In this example, the question is at which strain along [0001] under uniaxial stress the mean nearest-neighbour distance of Si3Ge5Sn2 (R3m) reaches 2.4366 Å, within 0.0010 Å. To answer it, we run calculations with PET-OMAD-S in UPET. You cannot pick any value you like here. Runs are possible at -1.5, -0.75, 0, +0.75 and +1.5 %, and at no other settings.

At 0 %, the first run comes out at 2.4413 Å.

So far the value is too high. Since stretching a crystal usually moves its atoms apart, the next setting should lie on the side this points to, so we try -0.75 %. It gives 2.4360 Å. This result is close enough to the target of 2.4366 Å, and the search stops here after two runs.